**Data on Ga2InTl3C3 (P-62m): thickness of a film with (10-10) faces and the resulting mean nearest-neighbour distance**

At which thickness of a film with (10-10) faces does the mean nearest-neighbour distance of Ga2InTl3C3 (P-62m) come to 2.347 Å, within 0.005 Å? Calculations with PBEsol in GPAW 26.7.0 are used to answer this. Calculations are available only at the following settings: 5.3, 10.7, 16 and 21.4 Å.

The first setting tried is 5.3 Å, and the value there is 2.256 Å.

The search proceeds to 16 Å and obtains 2.346 Å. This follows from the first run, made at the edge of the range, having returned too low a value, which left only one side to explore.

That is close enough to 2.347 Å, and no further runs are made. In total two runs were needed.